The objective was an effective hole mass of 2.7 mₑ, within 0.1 mₑ, from one of 11 crystals that contain tantalum. Candidates were calculated one after another in VASP 6.6.1 with mBJ. Before these calculations, all structures were relaxed with r2SCAN.

The band gap of each candidate was already known from earlier calculations and is listed below.

\begin{tabular}{lr}
\hline
candidate & band gap (eV) \\
\hline
Sr2TaInO6 (Fm-3m) & 5.6 \\
TaAlPb2O6 (Pmm2) & 2.4 \\
LuTaO4 (P-4m2) & 4.1 \\
TaPb2BiO6 (Pmm2) & 2.4 \\
TaInO4 (Cmmm) & 4.1 \\
Ta3NbAl4O16 (Immm) & 2.9 \\
LuScTaNbO8 (P2) & 4.5 \\
Ba2ScTaO6 (P4/mmm) & 2.3 \\
TaBiO4 (P-4m2) & 2.2 \\
YTaNbAlO8 (P2) & 4.2 \\
Ta2O5 (Pmm2) & 3.4 \\
\hline
\end{tabular}

Previous results for crystals that contain tantalum had shown that a larger band gap was mostly accompanied by a larger effective hole mass, and the next pick was based on this.

The search started with YTaNbAlO8, which gave 2.3 mₑ.

The value was below the target. LuScTaNbO8 followed, with a larger band gap of 4.5 eV, and yielded 2.7 mₑ.

The result met the target of 2.7 mₑ within the tolerance, so this was the crystal being sought.